Screening crystals that contain germanium for a target minimum direct gap

Which of 10 crystals that contain germanium has a minimum direct gap of 0.43 eV, within 0.10 eV? We calculate the minimum direct gap with AM05 in VASP, one candidate at a time. We start from the mean nearest-neighbour distance of each candidate, which earlier calculations provide. The values are collected below.

```
candidate,structure,mean nearest-neighbour distance (Å)
GeN2,Pa-3,1.63
CsGeI3,cubic perovskite,3.21
TiCd2GeO6,R3,1.97
GeS2,I-42d,2.24
HfPdGe,half-Heusler,2.62
Ba2ZrGeO6,P4/mmm,2.13
GeAsO3,Fm-3m,2.04
ZrSiGe2O8,Cmmm,1.87
GeO2,P6_222,1.73
SiGeO4,I-4,1.65
```

To choose the next candidate, we use a trend seen in earlier results for crystals that contain germanium: those with a larger mean nearest-neighbour distance mostly have a smaller minimum direct gap. For ZrSiGe2O8, our first candidate, the calculation gives 2.08 eV. That is too high, so the next candidate should have a larger mean nearest-neighbour distance: HfPdGe, with 2.62 Å. It gives 1.50 eV. We need a lower result, which points to a larger mean nearest-neighbour distance. CsGeI3, with 3.21 Å, gives 0.47 eV. This lies within the tolerance of the target, so we have found our crystal.